This search looks for the biaxial strain in the (0001) plane that brings the volume per atom of MgSiO3 (R3c) to 8.96 Å³, within 0.03 Å³, using rigid-ion Morse in LAMMPS 22 Jul 2025. The settings open to us are limited to -2.4, -1.2, 0, +1.2 and +2.4 %.

The first run, at 0 %, gives 8.90 Å³. Stretching a crystal usually gives it more volume. With the current value too low, that points to +2.4 %, which gives 9.21 Å³. With the target between the values at 0 % and +2.4 %, the run at +1.2 % gives 9.05 Å³. No setting meets the target of 8.96 Å³. The results of 0 % and +1.2 %, neighbouring settings, lie on either side of it, but neither is within the tolerance. Closest is 0 %, with 8.90 Å³. A straight line between the two results reaches 8.96 Å³ at about +0.5 %.